The question considered here is at which biaxial strain in the (001) plane the Fermi velocity of NiRu3 (Pmm2) reaches 3.466 ×10⁵ m/s, to within 0.007 ×10⁵ m/s. It is answered by calculations with PBEsol in GPAW 26.7.0. It should be understood that results can be obtained solely at -1.5, -0.75, 0, +0.75 and +1.5 %.

A first calculation at 0 % yields 3.565 ×10⁵ m/s. This is too high. Since a single run does not show in which direction to proceed, a second run is made at +0.75 %. It gives 3.590 ×10⁵ m/s. Since the result departed further from the target, the setting is moved the other way, to -1.5 %, which yields 3.465 ×10⁵ m/s. The result is thus close enough to the target, and the search is complete after three runs. Exactly 3.466 ×10⁵ m/s would, on interpolation between the runs, correspond to a setting of about -1.485 %.